The question here is which of 10 crystals that contain selenium has a minimum direct gap of 1.421 eV, to within 0.040 eV. I calculated the minimum direct gap of the candidates one after another with PBE+D3(BJ), using VASP. The following table gives the previously calculated formation energy for each candidate.

```
candidate          formation energy (eV/atom)
TiPt2Se4S2 (Cm)                        −0.629
Zr2SeS3 (Cm)                           −1.410
BiSbTeSe2 (R-3m)                       −0.253
W4Se7S (P3m1)                          −0.599
ZrSn4Se2S8 (P3m1)                      −0.714
Y2Se3 (R-3m)                           −1.846
W4Se3S5 (P1)                           −0.798
W3MoSe3S5 (Cm)                         −0.812
Sb4Se3S3 (P2_1/m)                      −0.321
Hf3SeS5 (R3)                           −1.636
```

Earlier results for crystals that contain selenium show that those with a higher formation energy mostly have a smaller minimum direct gap. I used this trend to guide the choice of candidates.

The search opened with W4Se7S, which yielded 1.109 eV. That is too low. Moving to a lower formation energy, I calculated W3MoSe3S5, whose formation energy is −0.812 eV/atom, and found 1.321 eV. With the result too low, I selected Hf3SeS5, which has a lower formation energy of −1.636 eV/atom. It yielded 1.447 eV. With this result inside the tolerance, I identified this crystal as the one sought.